Which of these 12 crystals that contain oxygen has an effective hole mass of 0.52 mₑ, within 0.10 mₑ? We'll check them one by one, using PBE+D3(BJ) in the unnamed code. Each candidate has a known band gap from earlier calculations. They are listed below.

| candidate | structure | band gap (eV) |
|---|---|---|
| V2O5 | P2_1/m | 1.516 |
| LiSbO2 | P3m1 | 1.367 |
| WMoO4 | P-6m2 | 0.445 |
| LiSiH3O3 | Pna2_1 | 4.636 |
| V2O5 | Pmmn | 1.848 |
| RbO | Immm | 1.865 |
| La3YI4O4 | I4mm | 3.245 |
| W3MoO8 | Imm2 | 0.735 |
| CsRb5O6 | Imm2 | 1.820 |
| CdSnO2 | P4mm | 0.583 |
| KLiH2O2 | C2 | 3.395 |
| SnO | Pmn2_1 | 1.296 |

In crystals that contain oxygen, earlier results link the two. A larger band gap mostly means a larger effective hole mass. We let that steer the choice.

Start with La3YI4O4. It comes out at 0.64 mₑ. The value is too high, so we move to a smaller band gap. We take RbO (1.865 eV) and get 2.70 mₑ. The rule of thumb didn't hold for RbO. Its result is further from the target. The band gap alone doesn't decide it. We carry on. Since the result is above the target, I picked WMoO4, with a smaller band gap of 0.445 eV. Its result is 0.50 mₑ. That is within the tolerance of the target. So we have found it, after three runs.